I looked for a crystal among 11 crystals that contain fluorine whose minimum direct gap is 6.16 eV, allowing 0.20 eV either way, using PBE in FLEUR on one candidate at a time. Before these calculations I relaxed the structures with PBEsol.

The mean atomic mass is already known for every candidate and is listed below.

| candidate | mean atomic mass (u) |
|---|---|
| SrCdBiF (P4/nmm) | 107.0 |
| MgCdF4 (Cmmm) | 35.5 |
| Na2HF (P4/mmm) | 16.5 |
| K2Na3F5 (R-3m) | 24.2 |
| CsLuF4 (R-3m) | 64.0 |
| Ag4Cl3F (P4/mmm) | 69.6 |
| Na2IF (R-3m) | 48.0 |
| Na3Ag2F5 (R-3m) | 38.0 |
| Mg3ZnF8 (C2/m) | 24.2 |
| SrCa2F6 (P-3m1) | 31.3 |
| Rb2ClF (P4/mmm) | 56.3 |

In earlier results for crystals that contain fluorine, the mean atomic mass and the minimum direct gap mostly move in opposite directions, with a higher mean atomic mass usually meaning a smaller minimum direct gap. This guides my choice.

For Ag4Cl3F, the first candidate, I get 2.03 eV. The result is too low. Next is K2Na3F5, whose mean atomic mass is lower at 24.2 u, and it gives 6.20 eV. So this is the one, found after two runs.